We want to find, among 12 crystals that contain tellurium, one with a band gap of 3.63 eV, give or take 0.10 eV. Candidates are calculated one after another with r2SCANh in VASP 6.6.1. The geometries used here come from an earlier relaxation with PBEsol.

Below, each candidate is listed with its known mean atomic mass.

```
candidate        structure  mean atomic mass (u)
TiTeO4                Cmmm                  39.9
Rb2Te         antifluorite                  99.5
MgTe           zinc blende                  76.0
MgZnTe2               P3m1                  86.2
TeH2O3                  P1                  29.6
PbPTe3              P2_1/c                 124.2
ScCuTeS               Pmm2                  67.0
CdHg3Te4             P-43m                 153.1
Mg8Cd2TeSeS8            Pm                  44.1
Na2Te3                Cmce                  85.8
MgScTe2I             I-4m2                  90.3
HgTe           zinc blende                 164.1
```

For crystals that contain tellurium, previous results suggest that the band gap is usually smaller when the mean atomic mass is higher. This steers the search.

A first calculation, for Rb2Te, yields a band gap of 2.84 eV. The value falls short of the target, which points to a lower mean atomic mass. The next candidate is MgTe, with 76.0 u, giving 3.62 eV. This is the crystal in question, found after two runs.